# Picking out one of the crystals that contain manganese by its Debye temperature

Among 17 crystals that contain manganese, we look for one with a Debye temperature of 442.10 K, within 20.00 K. We calculate candidates one by one with PBEsol in VASP. The next table collects the mean nearest-neighbour distance for each candidate, as found in earlier calculations.

| candidate | structure | mean nearest-neighbour distance (Å) |
|---|---|---|
| MnCo2Sb | Heusler | 2.57 |
| MnNi6Sn | Fm-3m | 2.55 |
| Mn3N | P-6m2 | 2.05 |
| RbMnH3 | cubic perovskite | 2.16 |
| SrCaMn2O6 | Fm-3m | 2.03 |
| MnZn2Au | P4/mmm | 2.64 |
| MnRu2Sn | Heusler | 2.66 |
| MnZn3 | Cu3Au type | 2.64 |
| KMnAgS2 | I-4m2 | 2.69 |
| MnBe3Se4 | P-43m | 2.28 |
| Cs2MnCl6 | Fm-3m | 2.56 |
| MnTe | I-4m2 | 2.66 |
| MnCd2 | P4/mmm | 2.75 |
| Mn3Sb | Cu3Au type | 2.66 |
| MnAu3 | Cu3Au type | 2.86 |
| MnRh | CsCl type | 2.59 |
| Mn2FeCo | Heusler | 2.42 |

For crystals that contain manganese, earlier results link a larger mean nearest-neighbour distance to a lower Debye temperature in most cases. We let this steer the search.

1. For MnZn2Au, our first candidate, the Debye temperature is 271.66 K.
2. Since the value lies below the target, we move to a smaller mean nearest-neighbour distance and take Mn2FeCo, at 2.42 Å. It yields 528.47 K.
3. Linear estimate: a mean nearest-neighbour distance of about 2.49 Å. Among the remaining crystals, MnNi6Sn (2.55 Å) comes nearest, and its result is 443.64 K.

So this is the crystal we want. The search takes three runs in total.